The question is which of 8 crystals with the rock-salt structure has a maximum zone-centre phonon frequency without LO shift of 303 cm⁻¹, within 4 cm⁻¹. The maximum zone-centre phonon frequency without LO shift is calculated for one candidate at a time with SevenNet-0 in SevenNet 0.13.0.

Earlier calculations provide volume per atom for all candidates, as summarised below.

```
candidate  volume per atom (Å³)
ScN                       11.48
ScSb                      25.85
MoN                       10.33
LaAs                      29.50
ZrS                       18.08
LaP                       27.64
LaN                       18.68
YS                        21.27
```

Among crystals with the rock-salt structure, maximum zone-centre phonon frequency without LO shift mostly falls as volume per atom rises according to earlier results. This trend was used to pick the next candidate.

ScSb was calculated first and gives 135 cm⁻¹. As the result is below the target, MoN was chosen next for its smaller volume per atom (10.33 Å³). This gives 302 cm⁻¹. The result lies within tolerance, so this is the crystal being searched for.